The workflow varies the biaxial strain in the (0001) plane for SiO2 (P3_221). It stops when the calculated minimum direct gap is within 0.01 eV of 6.04 eV. All runs use PBE in VASP 6.6.1. Calculations are restricted to the settings -3, -2, -1 and 0 %.

A first calculation is made at 0 %. It returns 5.97 eV. An extreme setting was used first. Its result is too low. This leaves the settings on one side only. The workflow selects -2 % from them and obtains 6.04 eV. This meets the tolerance. The workflow ends the search.